**Search over biaxial strain in the (100) plane for a target volume per atom of Si2N2O (Cmc2_1)**

Runs with r2SCAN in VASP 6.6.1 were carried out on Si2N2O (Cmc2_1) to find the biaxial strain in the (100) plane that gives a volume per atom of 11.76 Å³, within 0.04 Å³. Only the settings -1, 0, +1 and +2 % are available for the runs.

A first run was made at 0 %, giving 11.88 Å³. With the value so far being too high, the search is moved towards −1 %, because stretching a crystal usually gives it more volume. This run gives 11.69 Å³. No available setting meets the tolerance. The results for the neighbouring settings −1 % and 0 % enclose the target of 11.76 Å³, and the closer of the two is obtained with −1 %, at 11.69 Å³. Linear interpolation between them places the target at about −0.6 %.